This entry determines, by calculations with LDA in Quantum ESPRESSO, the pressure that brings the mean nearest-neighbour distance of SiC (wurtzite) to 1.857 Å within 0.002 Å. The settings open to calculation are restricted to 0, 5, 10, 15 and 20 GPa.

Starting at 20 GPa, one obtains 1.825 Å. It is known that pressure usually brings the atoms closer together. With the current value too low, the appropriate next setting is therefore 10 GPa, giving 1.846 Å.

The straight line through the two most recent results meets the target at about 4.8 GPa. The nearest possible setting is 5 GPa, and it gives 1.858 Å. This falls within the tolerance of the target, so the search ends.